## Selection by effective hole mass from crystals that contain potassium

This section searches 8 crystals that contain potassium for an effective hole mass of 4.855 mₑ ± 0.050 mₑ. Calculations use PBE in FLEUR, one candidate at a time. Input structures: relaxed with PBEsol. Values of the band gap, known from earlier calculations, are:

```
candidate   structure  band gap (eV)
Rb2KAu3Sb2       R-3m          1.095
KAgTe          P4/nmm          0.831
KLuS2            R-3m          2.232
K2TeBr3Cl3        R3m          2.116
RbK2Au3Sb2        R3m          1.029
K2CuAsCl6       Fm-3m          0.445
CsKNaAlH6       F-43m          2.343
KNaHCl          I-4m2          3.756
```

Trend used for selection, valid for crystals that contain potassium: a larger band gap usually goes with a larger effective hole mass, according to earlier results.

Candidate 1: KLuS2, result 0.495 mₑ. This is too low, so a crystal with a larger band gap is next: KNaHCl, with 3.756 eV. It gives 4.845 mₑ. The crystal sought has been found, after two runs.